Which of these 11 crystals of space group P4/mmm that contain sulfur has a volume per atom of 25.24 Å³, within 0.40 Å³? We calculate the volume per atom for one candidate at a time, using rev-vdW-DF2 in CP2K 2026.2.

For every candidate, the mean atomic mass is known in advance:

```
candidate,mean atomic mass (u)
Hf2SeSF4,68.0
MgSnSeS,63.5
CaYAsS,59.0
SiH2S,15.5
Pb2TeS,143.5
PbSnS2,97.5
Zn3SnS4,55.4
Sn2TeS,99.3
Ge2TeS,76.2
CaYSbS,70.7
SeS,55.5
```

To choose well, we use what earlier results show for crystals of space group P4/mmm that contain sulfur, namely that a higher mean atomic mass mostly comes with a larger volume per atom. The first candidate is SiH2S, which gives 12.36 Å³. The value is below the target. We move to a higher mean atomic mass and pick PbSnS2, with 97.5 u, which gives 26.70 Å³. Too high. So we look for a lower mean atomic mass and choose Ge2TeS, at 76.2 u. Its result is 24.40 Å³. This search ends without finding the crystal we wanted. According to the results so far and the rule we used to choose candidates, its mean atomic mass should lie between 76.2 u and 97.5 u. None of the untried candidates has a mean atomic mass in that range. Over all three runs, the closest result was the one for Ge2TeS, at 24.40 Å³.